Finding a crystal with a chosen minimum direct gap among crystals of space group P3m1

The task is to find a crystal with a minimum direct gap of 2.5 eV among 9 crystals of space group P3m1. A result within 0.3 eV counts. We run PBE0 in VASP 6.6.1, one candidate at a time. The structures used here were not relaxed with the same method. They had been relaxed with PBEsol first. Each candidate's mean atomic mass is known in advance. The table gives it:

```
candidate,mean atomic mass (u)
CdHgTeSe,130
CsRbHfF6,57
Sc2AlInN4,36
GaInN2,53
CsRbZrF6,47
CsRbTiF6,42
MgCd2SeS2,65
ZnHgSeS,94
MgZn2O3,34
```

For crystals of space group P3m1, past results show a trend. When the mean atomic mass is higher, the minimum direct gap is mostly smaller. We let this guide the search.

Our first calculation is for CsRbHfF6. It gives 10.3 eV. Above the target, so the next candidate should have a higher mean atomic mass. CdHgTeSe, at 130 u, gives 1.1 eV. Since the value is too low, a crystal with a lower mean atomic mass is chosen next. This is ZnHgSeS, with 94 u, and it gives 1.4 eV. With the result below the target, the search moved to MgCd2SeS2, whose mean atomic mass is lower at 65 u, and obtained 3.3 eV. So far, nothing fits. Our rule, applied to the results, narrows the mean atomic mass to the range from 65 u to 94 u. We have no untried crystal in that range. The best we found was MgCd2SeS2, at 3.3 eV.